Which of these 11 crystals with the wurtzite structure has a lattice parameter a of 3.97 Å, within 0.05 Å? The lattice parameter a is calculated for one candidate at a time with PBEsol in VASP 6.6.1.

For guidance, here is the known mean atomic mass of each candidate.

| candidate | mean atomic mass (u) |
|---|---|
| LiI | 66.92 |
| MgTe | 75.95 |
| MnN | 34.47 |
| ZnO | 40.69 |
| AuS | 114.52 |
| CdO | 64.20 |
| BiAs | 141.95 |
| PtTe | 161.34 |
| AgBr | 93.89 |
| LuSe | 126.97 |
| HgO | 108.29 |

We can use a trend seen before in crystals with the wurtzite structure: a higher mean atomic mass mostly comes with a larger lattice parameter a. It points to the next candidate.

The first candidate is AuS. Its lattice parameter a comes out at 3.81 Å. Since the result is too low, we turn to BiAs, which has a higher mean atomic mass (141.95 u). It gives 4.98 Å. By a linear estimate, the target needs a mean atomic mass of about 118.27 u. Among the remaining crystals, LuSe is closest at 126.97 u. Its result is 3.97 Å. This is the crystal we were looking for, so the search stops here.